Setting the Sommerfeld coefficient of Co3Ni2IrRu2 (Pmmm) by varying the biaxial strain in the (001) plane

We search for the biaxial strain in the (001) plane that sets the Sommerfeld coefficient of Co3Ni2IrRu2 (Pmmm) to 10.03 mJ/(K²·mol of atoms) within 0.09 mJ/(K²·mol of atoms). Each run uses PBEsol+DMFT in w2dynamics. We used structures relaxed previously with PBEsol. The calculations assume a paramagnet at 600 K. Calculations are available only at -1.5, -0.75, 0, +0.75 and +1.5 %.

We begin with 0 %, which gives 10.46 mJ/(K²·mol of atoms).
This is above the target. We probe a second setting, +0.75 %, to find the trend. The result is 10.95 mJ/(K²·mol of atoms).
A straight line through the last two runs reaches the target near -0.66 %. The nearest available setting is -0.75 %. It gives 10.08 mJ/(K²·mol of atoms).
It matches 10.03 mJ/(K²·mol of atoms) within the tolerance. The search ends after three runs.

The full sequence of runs is summarized below.

```
strain (%)  Sommerfeld coefficient γ (mJ/(K²·mol of atoms))
0                                                     10.46
0.75                                                  10.95
-0.75                                                 10.08
```